## Screening crystals of three elements for a wanted maximum zone-centre phonon frequency without LO shift

The question here is which of 12 crystals of three elements has a maximum zone-centre phonon frequency without LO shift of 929 cm⁻¹, within 20 cm⁻¹. We calculate the maximum zone-centre phonon frequency without LO shift for one candidate at a time with PBEsol in the unnamed code.

For each candidate, the bulk modulus is already known from earlier calculations:

\begin{tabular}{lrr}
\hline
candidate & structure & bulk modulus (GPa) \\
\hline
MnFeB2 & Pmn2\_1 & 300.38 \\
Zn6Ni5Au & Pmmm & 167.42 \\
Fe2Co3Ge & P-3m1 & 212.13 \\
Nb6CN2 & P-31m & 270.41 \\
HfSnO3 & cubic perovskite & 176.81 \\
Cu3AgO2 & R-3m & 86.67 \\
MoSiGe & P4/nmm & 196.46 \\
HfIrSi & P-62m & 232.59 \\
TaAlN2 & P3m1 & 214.31 \\
NbAlO4 & C2/m & 185.46 \\
AlCuAu & half-Heusler & 121.42 \\
VWC2 & P-3m1 & 345.91 \\
\hline
\end{tabular}

For crystals of three elements, earlier results suggest that the bulk modulus and the maximum zone-centre phonon frequency without LO shift tend to rise together: a higher bulk modulus mostly means a higher maximum zone-centre phonon frequency without LO shift. That guides which candidate to try. We start with Cu3AgO2, which gives 624 cm⁻¹. Too low, so the next candidate should have a higher bulk modulus. We take NbAlO4 (185.46 GPa) and get 921 cm⁻¹. So this crystal matches within the tolerance, and the search stops here.